Among 12 crystals of two elements, I wanted one with an effective hole mass of 0.177 mₑ, to within 0.040 mₑ. The effective hole mass was calculated with LDA in Elk for one candidate at a time. I used structures that had already been relaxed with r2SCAN. From earlier calculations I have the minimum direct gap for every candidate:

| candidate | structure | minimum direct gap (eV) |
|---|---|---|
| MgSe | rock salt | 2.30 |
| CdTe | zinc blende | 0.40 |
| TlF | rock salt | 1.88 |
| SnC | zinc blende | 0.76 |
| CdF2 | fluorite | 3.27 |
| Na3Sb | Fm-3m | 0.37 |
| SiSn | zinc blende | 0.41 |
| SiC | wurtzite | 3.89 |
| MgS | rock salt | 3.52 |
| Na3Sb | P6_3/mmc | 0.34 |
| Bi2O3 | P-3m1 | 1.57 |
| CaSe | rock salt | 2.83 |

Earlier results for crystals of two elements show that those with a larger minimum direct gap mostly have a larger effective hole mass. I used this to guide the choice.

First candidate: Bi2O3, with 1.048 mₑ. Above the target, so I went to a smaller minimum direct gap. Na3Sb (P6_3/mmc) (0.34 eV) gives 0.151 mₑ. This is the crystal I was looking for, so the search ends here.